At what biaxial strain in the (0001) plane does the in-plane stress of Fe3PO7 (R3m) reach -1.758 GPa, within 0.400 GPa? We answer this with PBE calculations in GPAW. Runs are limited to -2.4, -1.2, +1.2 and +2.4 %, and no intermediate settings are available.

The initial calculation at -2.4 % yields -3.472 GPa.

Physically, more stretching needs more tensile stress. As the value so far is too low, the next run was made with -1.2 %, which yields -1.736 GPa. The result is within the tolerance of the target value, so no further runs are needed.